Finding the biaxial strain in the (0001) plane that gives YCu5 (P6/mmm) a wanted volume per atom

I ask at which biaxial strain in the (0001) plane the volume per atom of YCu5 (P6/mmm) reaches 14.89 Å³, within 0.01 Å³, and answer it with PET-OMat-S calculations in UPET 0.3.1. Only the settings -1.5, -1, -0.5 and 0 % are open to calculation.

A first calculation at -1 % yields 14.72 Å³. With the value too low at this point, I use the fact that stretching a crystal usually gives it more volume. Accordingly I run 0 % next, which gives 14.89 Å³. This result lies close enough to 14.89 Å³, and the search ends after two runs.